## A search over pressure for a chosen lattice parameter a of InAgSi2O6 (I-42m)

This search concerned the pressure needed for InAgSi2O6 (I-42m) to reach a lattice parameter a of 4.9299 Å, within 0.0050 Å. The lattice parameter a was calculated with SevenNet-l3i5+D3(BJ), using SevenNet 0.13.0. Only the settings 0, 4, 8 and 12 GPa were available for the runs.

At 0 GPa, the first run gave 5.0061 Å. At this stage the result was too high. It is known that pressure usually shortens the lattice parameters, so the search moved to 4 GPa. There the value was 4.9713 Å. A straight line through the last two runs reached the target at about 8.8 GPa. The nearest available setting was 8 GPa, which gave 4.9411 Å. Since the last step had not gone far enough, the search continued in the same direction to 12 GPa, which gave 4.9147 Å. For 8 GPa and 12 GPa, two neighbouring settings, the results enclosed the target of 4.9299 Å without either coming within the tolerance. I therefore recorded 8 GPa as the closest, with 4.9411 Å. Along a straight line between the two results, the target was reached at about 9.7 GPa.